For BaClF (P4/nmm), I need the biaxial strain in the (001) plane that brings the band gap to 5.30 eV, within 0.01 eV. The runs use PBEsol in VASP. Runs are possible at 0, +0.75, +1.5 and +2.25 % only.

Starting point 0 %. Result: 5.22 eV.
I started at one end of the available settings and the value was too low. Every remaining setting lies on one side. With +0.75 % the value is 5.26 eV.
The last two points, joined by a straight line, put the target near +1.50 %. Closest available: +1.5 %. It gives 5.30 eV.
Done. +1.5 % gives 5.30 eV, close enough to 5.30 eV.